Question: which of 13 crystals of four elements has a mean nearest-neighbour distance of 2.28 Å, within 0.03 Å? We calculate the mean nearest-neighbour distance one candidate at a time, using LDA in GPAW.

The table below gives the known mean atomic mass of each candidate.

| candidate | structure | mean atomic mass (u) |
|---|---|---|
| Mg2AlAgSe4 | I-42m | 62 |
| Ca4SiI3Br | P-43m | 72 |
| Zn8Te2Se3S3 | P3m1 | 69 |
| Ti3Nb3SiGe2 | P-62m | 66 |
| TiAlCuW | F-43m | 81 |
| NbAg3Te2S2 | Cmm2 | 92 |
| Cs2CdHgCl6 | Fm-3m | 79 |
| Hf2SiGeO8 | C2/m | 49 |
| Zr3HfCN3 | Pm-3m | 63 |
| Ba4ZrSnO8 | C2/m | 63 |
| ZnAlPS | R3m | 39 |
| HfSi3Ge2C2 | P3m1 | 54 |
| TiRuWC | P6_3mc | 86 |

Earlier results for crystals of four elements show a trend. Those with a higher mean atomic mass mostly have a larger mean nearest-neighbour distance. We use this to guide the choice. We start with NbAg3Te2S2. The result is 2.46 Å. This is too high. So we pick a crystal with a lower mean atomic mass: TiAlCuW, at 81 u. It gives 2.63 Å. With TiAlCuW, the value moved away from the target. This shows that the mean atomic mass is only a rough guide. Since the value is too high, we look for a lower mean atomic mass. Zr3HfCN3 has 63 u. It gives 2.26 Å. This is the crystal the search was after. It took three runs to find it.